## Screening of crystals of space group Cm for band gap

For 16 crystals of space group Cm, the question is which one reaches a band gap of 1.0 eV within 0.1 eV. One candidate after another is calculated with HSE06@PBE, using GPAW 26.7.0. The geometries come from an earlier relaxation with PBEsol.

The table below gives the mean atomic mass of each candidate, which is available in advance.

```
candidate,mean atomic mass (u)
Ge3PbS4,69
Mg2GeSe2O2,44
YAl2InN4,39
Al3InAs3P,56
Ga5InAs6,76
Mg3HgO4,42
K4AgAuSbP,77
Al3In2Sb2P3,65
Al2Ga3N5,33
GaIn2As2P,80
AlGa2In3N6,50
Al3GaIn2As3P3,58
ZnGe2SnN4,48
Ga4InAs2P3,64
Ge5Te2Se2S,81
SrHfTaNbO8,56
```

For crystals of space group Cm, earlier results indicate that the band gap is mostly smaller where the mean atomic mass is higher. This trend guides the choice.

The search starts with Ga4InAs2P3, whose band gap is found to be 1.6 eV.

A higher mean atomic mass is needed after this high result, and Ge3PbS4, at 69 u, is calculated next, giving 1.0 eV.

With this value inside the tolerance, the search is complete after two runs.